At which biaxial strain in the (0001) plane does the volume per atom of PtRh5B6 (R32) come to 10.144 Å³, within 0.004 Å³? This was determined from PBEsol calculations performed in VASP. Runs are available at -1, -0.5, 0, +0.5 and +1 % and at no other settings.

An initial calculation at -0.5 % returned 10.075 Å³. The current result was too low, and given that stretching a crystal usually gives it more volume, the appropriate next setting was +0.5 %. This run returned 10.119 Å³.

A linear estimate based on the last two runs places the target near +1.07 %. We therefore calculated at +1 %, the closest available setting, and obtained 10.142 Å³. The result is within the tolerance, and no further runs were needed. In total the search took three runs.